## In search of the right pressure: the maximum zone-centre vibration frequency of MnSe (rock salt)

My question here is simple: what pressure brings the maximum zone-centre vibration frequency of MnSe (rock salt) to 171.24 cm⁻¹, give or take 1.00 cm⁻¹? To find out, I ran PBE calculations in the unnamed code. Only the following settings could be computed: 0, 2, 4 and 6 GPa.

At 6 GPa, the result is 185.97 cm⁻¹.

At the edge of the available range, the first setting gives a value above the target. The search is thus restricted to one side. Setting 4 GPa is tried next and yields 179.95 cm⁻¹.

By a straight line through the last two points, the target should lie around 1.1 GPa. At 2 GPa, the nearest setting, the result is 174.01 cm⁻¹.

Still not there, although the trend is right. A step further, to 0 GPa, gives 168.97 cm⁻¹.

Neither 0 GPa nor 2 GPa comes close enough, even though these neighbouring settings bracket the target of 171.24 cm⁻¹. Of the two, 0 GPa gets nearer, with 168.97 cm⁻¹. Drawing a straight line between their results, I estimate the target would be reached at about 0.9 GPa.

The table below lists every run I have just described, in the order in which I carried them out.

```
pressure (GPa)  max. vibration at Γ (cm⁻¹)
6                                   185.97
4                                   179.95
2                                   174.01
0                                   168.97
```